For Nb2CN (P-3m1), the biaxial strain in the (10-10) plane is sought at which the volume per atom equals 10.63 Å³ to within 0.02 Å³. The calculations use PBEsol in VASP. Calculations are possible at -0.75, 0, +0.75 and +1.5 % and at no other settings.

A first run is made at -0.75 %. It gives 10.59 Å³. The value obtained is too low. Physically, stretching a crystal usually gives it more volume. The search accordingly proceeds to 0 %, with a result of 10.70 Å³. Neither -0.75 % nor 0 % gives a result within the tolerance, although the target of 10.63 Å³ lies between them and no setting exists between the two. Of these, -0.75 % is closer, with 10.59 Å³. By a straight line between the two results, the target would be reached at about -0.48 %.